### How the pressure can be chosen to give PdTe2 (CdI2 type) a required density

This section shows how the pressure needed for a density of 8.52 g/cm³ in PdTe2 (CdI2 type) can be found by calculation. We accept a deviation of 0.04 g/cm³ and use r2SCAN in VASP. It should be kept in mind that runs are possible at 0, 2, 4 and 8 GPa and at no other settings.

The first run, at 0 GPa, gives 7.99 g/cm³. The current value is too low. From physics we expect the following: pressure raises the density. Following this, we continue with 4 GPa and obtain 8.51 g/cm³. At 4 GPa we obtain 8.51 g/cm³, which is within the tolerance. The search is complete after two runs.